Screening of crystals that contain aluminium for maximum zone-centre phonon frequency without LO shift

Which of 13 crystals that contain aluminium has a maximum zone-centre phonon frequency without LO shift of 321.54 cm⁻¹, within 20.00 cm⁻¹? The maximum zone-centre phonon frequency without LO shift is calculated for one candidate at a time with MACE-MPA-0 in MACE 0.3.16. The table lists the bulk modulus of each candidate as obtained in earlier calculations.

```
candidate      structure  bulk modulus (GPa)
Al4SiO8             C2/m               187.0
AlIn3O6               R3               165.1
ZnAl2Ni           P2_1/m                95.7
Sr4TaNbAl2O12     I4/mmm               159.6
AlGaInAs3             Cm                61.5
SrAl2SnO6          P-3m1               147.3
AlWN2               P3m1               229.1
AlCo2Sb           Pmn2_1               134.7
Sc7AlN8             C2/m               205.4
La2AlGa3Ni2         Amm2                75.1
Al3BSb2As2          Amm2                61.8
AlCdNi6C2         P4/mmm               179.3
AlBAsN            Pmc2_1                94.2
```

For crystals that contain aluminium, earlier results indicate that the maximum zone-centre phonon frequency without LO shift mostly rises with the bulk modulus: a higher bulk modulus usually means a higher maximum zone-centre phonon frequency without LO shift. This informs the selection.

The first calculation, of AlBAsN, yields 694.92 cm⁻¹. To lower the result, AlGaInAs3, with a lower bulk modulus of 61.5 GPa, is calculated next: 328.25 cm⁻¹. This crystal meets the criterion, and the search concludes after two runs.